We want the strain along [001] under uniaxial stress at which SnSiO4 (I4_1md) has a minimum direct gap of 2.094 eV, to within 0.009 eV. To find it we run PBE in GPAW 26.7.0 at several settings. Runs are possible only at -0.5, 0, +0.5 and +1 %.

The first run, at 0 %, gives 2.152 eV.
Above target. To learn which way the value moves, we run at +0.5 % as well and obtain 2.093 eV.
This is close enough to the target of 2.094 eV, and the search stops after two runs.
Interpolation between our runs puts the exact value of 2.094 eV at roughly +0.492 %.